At which share of Hg replaced by Cd does the longitudinal speed of sound of HgS (zinc blende) come to 3.96 km/s, within 0.06 km/s? I tried to answer this with PET-OMAD-S calculations in UPET. The settings available to me were limited to 0, 25, 50, 75 and 100 %.

I began with 75 %, which gives 3.83 km/s. Too low, but a single run does not show which way the value moves. A second run at 25 % gives 3.37 km/s. The linear estimate from the last two runs is about 89 %. The nearest setting I can use is 100 %, which gives 4.11 km/s. In the end no setting did the job. 75 % and 100 % are neighbours in the range, and the target of 3.96 km/s lies between their results, but neither lands within the tolerance. The closer of the two is 75 %, with 3.83 km/s. A straight line between them would reach the target at about 87 %.